### Adjusting biaxial strain in the (0001) plane to reach a set minimum direct gap for WMo3S8 (P-6m2)

The aim is to find the biaxial strain in the (0001) plane at which the minimum direct gap of WMo3S8 (P-6m2) comes to 2.01 eV, within 0.03 eV, using HSE06@PBE calculations in GPAW. Before these calculations, all structures were relaxed with PBE+D3(BJ). Calculations can be carried out only at the following settings: -2, -1, 0, +1 and +2 %.

Starting at 0 %, the result is 2.15 eV. This is too high, and one run does not show which way to go, so a second run is made at -1 %. It gives 2.29 eV.

The last two runs, joined by a straight line, put the target near +1.0 %. +1 % is the closest available setting and gives 2.01 eV. The search is complete, since this value is within the tolerance.